Which of 15 films with (111) faces reaches a surface energy of 2.850 J/m², within 0.080 J/m²? We answer this with PBEsol in the unnamed plane-wave code, calculating one candidate at a time. Earlier calculations supply these values of the mean nearest-neighbour distance for the candidates:

<table>
<tr><th>candidate</th><th>crystal structure</th><th>film</th><th>mean nearest-neighbour distance (Å)</th></tr>
<tr><td>Ti3Ag(111)</td><td>Cu3Au type</td><td>9.3 Å</td><td>2.7919</td></tr>
<tr><td>Cu3Au(111)</td><td>Cu3Au type</td><td>10.7 Å</td><td>2.5839</td></tr>
<tr><td>TiGa3(111)</td><td>Cu3Au type</td><td>6.8 Å</td><td>2.7154</td></tr>
<tr><td>TaCo3(111)</td><td>Cu3Au type</td><td>4.1 Å</td><td>2.4191</td></tr>
<tr><td>VIr3(111)</td><td>Cu3Au type</td><td>4.4 Å</td><td>2.4912</td></tr>
<tr><td>Fe3Pt(111)</td><td>Cu3Au type</td><td>4.2 Å</td><td>2.5606</td></tr>
<tr><td>ThTl3(111)</td><td>Cu3Au type</td><td>11.0 Å</td><td>3.2514</td></tr>
<tr><td>AlFe3(111)</td><td>Cu3Au type</td><td>8.3 Å</td><td>2.4699</td></tr>
<tr><td>Th3Y(111)</td><td>Cu3Au type</td><td>8.6 Å</td><td>3.4256</td></tr>
<tr><td>Ni3Cu(111)</td><td>Cu3Au type</td><td>6.0 Å</td><td>2.4365</td></tr>
<tr><td>Th3Na(111)</td><td>Cu3Au type</td><td>5.7 Å</td><td>3.3166</td></tr>
<tr><td>Mg2C(111)</td><td>antifluorite</td><td>9.4 Å</td><td>2.3463</td></tr>
<tr><td>NaPb3(111)</td><td>Cu3Au type</td><td>16.8 Å</td><td>3.3212</td></tr>
<tr><td>HfRh3(111)</td><td>Cu3Au type</td><td>4.5 Å</td><td>2.6368</td></tr>
<tr><td>Co(111)</td><td>Fd-3m</td><td>13.2 Å</td><td>2.3593</td></tr>
</table>

In earlier results, films with (111) faces whose mean nearest-neighbour distance is larger mostly show a surface energy that is lower. The choice of candidates relies on this. We start with Cu3Au(111), whose surface energy comes out as 1.433 J/m². That is too low, so the next candidate has a smaller mean nearest-neighbour distance: Co(111), at 2.3593 Å. It gives 2.796 J/m². The result falls within the tolerance of the target, so this crystal is the one sought, found after two runs.